**Selection from films with (111) faces by electron affinity**

For 10 films with (111) faces, the aim was to find one with an electron affinity of 3.864 eV, within 0.100 eV. The electron affinity was obtained one candidate at a time, with PBEsol in VASP. The table below gives the band gap for each candidate, as obtained in earlier calculations.

```
candidate,crystal structure,film,band gap (eV)
Na2S(111),–,"11 Å, Na at the surface",2.408
Mg2Pb(111),antifluorite,8.0 Å,0.207
CeO2(111),fluorite,6.2 Å,1.887
K2S(111),antifluorite,4.2 Å,1.981
Na4Ag2S3(111),–,"11 Å, Ag at the surface",0.698
Ag2O(111),–,"11 Å, O at the surface",0.386
Si(111),diamond,"12.5 Å, H-capped",0.858
C(111),diamond,"4.1 Å, H-capped",3.052
Ge4Br(111),–,"13 Å, H-capped, Br at the surface",0.160
Si3H(111),–,"9 Å, H-capped, H at the surface",1.001
```

The candidates were chosen with the help of earlier results for films with (111) faces, in which a larger band gap mostly goes together with a smaller electron affinity.

The first candidate taken was Ge4Br(111), and its electron affinity came out as 5.238 eV. To bring the result down, Si(111) was taken next, as its band gap of 0.858 eV is larger. It gave 3.875 eV. This agrees with the target of 3.864 eV within the tolerance, and the search was concluded with this crystal. In total, two runs were made.